Task: among 15 crystals that contain mercury, find one whose bulk modulus is 88.8 GPa, within 1.0 GPa. The bulk modulus comes from MACE-MPA-0 calculations in MACE, done one at a time.

For each candidate, the volume per atom is already known from previous calculations. The table lists these values.

```
candidate    structure  volume per atom (Å³)
Zn7HgS8           P3m1                 21.05
ZnHg2S3           P3m1                 24.72
Mg2CdHgTe3S       Pmm2                 33.14
Zn2CdHgS4        P-42m                 23.22
Mg3HgSe2S2        P3m1                 26.22
CdHg2S3           Imm2                 26.85
Hg4Te2SeS         Pmm2                 33.02
Zn2HgSeS2         P3m1                 23.39
Sr2HgB2O6         R-3m                 13.67
Cu2HgSiSe4       I-42m                 23.39
Zn2BeHgTe4          Pm                 29.59
Zn2Cd2HgTe5         Cm                 33.86
MgHgTeSe          P3m1                 32.69
YHg          CsCl type                 25.93
MgCd3HgTe5        Imm2                 36.47
```

Earlier results for crystals that contain mercury show that those with a larger volume per atom mostly have a lower bulk modulus. This guides the choice of the next candidate. Zn7HgS8 is calculated first. The result is 66.9 GPa. The value lies below the target, so the next candidate needs a smaller volume per atom. Sr2HgB2O6, with 13.67 Å³, gives 89.5 GPa. The result meets the target value 88.8 GPa. This crystal is the one sought, found after two runs.